Matching a wanted minimum direct gap among crystals of three elements

Which of 15 crystals of three elements has a minimum direct gap of 3.26 eV, within 0.10 eV? I calculated the minimum direct gap with r2SCAN in VASP, one candidate at a time. Before these calculations, I had relaxed the crystal structures with PBEsol.

For every candidate, the mean atomic mass is already known:

\begin{tabular}{lr}
\hline
candidate & mean atomic mass (u) \\
\hline
Si3GeSn2 (Imm2) & 65.72 \\
CaCdO2 (P-4m2) & 46.12 \\
Rb2GeS3 (C2/m) & 56.62 \\
ZrSi3O8 (Cmmm) & 25.29 \\
Nb2Cd2O7 (Fd-3m) & 47.51 \\
Pb3P2O8 (R-3m) & 62.43 \\
LiNbO3 (Pna2\_1) & 29.57 \\
HfPtSi (half-Heusler) & 133.89 \\
Al5InP6 (Cm) & 36.30 \\
NbAlO4 (P-42\_1m) & 30.65 \\
AlIn2As3 (I-4m2) & 80.23 \\
Li3TaO4 (I4/mmm) & 33.22 \\
GaBAs2 (P-4m2) & 57.59 \\
Sr2SO (P4/mmm) & 55.82 \\
NbAlO4 (P2\_12\_12) & 30.65 \\
\hline
\end{tabular}

Earlier results offer a useful hint for crystals of three elements. Those with a higher mean atomic mass mostly have a smaller minimum direct gap, so I chose with that in mind.

I began with LiNbO3 and got 3.53 eV. That is too high, so next comes a crystal with a higher mean atomic mass: Al5InP6, with 36.30 u. It gives 2.11 eV. Falling short of the target, I turned to a crystal with a lower mean atomic mass, NbAlO4 (P-42_1m) at 30.65 u. It gives 3.25 eV. This crystal fits the target of 3.26 eV, and I stopped there after three runs.